For YNbO4 (P-4m2), the pressure is varied until the band gap comes within 0.004 eV of 2.871 eV, with each setting calculated in VASP at the G0W0@PBE level. The crystal structures used here had been relaxed beforehand with PBEsol. Runs are restricted to the settings 0, 3, 6 and 12 GPa.

At 6 GPa, a value of 2.840 eV is obtained in the first run. The result is too low, and one run does not show which way the setting should be changed. A second run is therefore made at 0 GPa, giving 2.869 eV. The target is thereby met within the tolerance, so no further runs are made.